Worked example: the biaxial strain in the (0001) plane at which Hg2TeS (P3m1) reaches a given mean nearest-neighbour distance

Worked exercise: using AM05 in SIESTA, determine the biaxial strain in the (0001) plane for which the mean nearest-neighbour distance of Hg2TeS (P3m1) equals 2.6589 Å to within 0.0010 Å. Only the settings -2, -1, 0, +1 and +2 % can be computed. Intermediate values are not available.

Starting at -1 %, the result is 2.6623 Å. Our value is too high at this stage. Since stretching a crystal usually moves its atoms apart, the next setting to try is -2 %, and it gives 2.6564 Å. No available setting meets the tolerance. The target, 2.6589 Å, falls between the results at the neighbouring settings -2 % and -1 %, and the nearer of them is -2 %, giving 2.6564 Å. Interpolating linearly between the two, we would reach the target at roughly -1.6 %.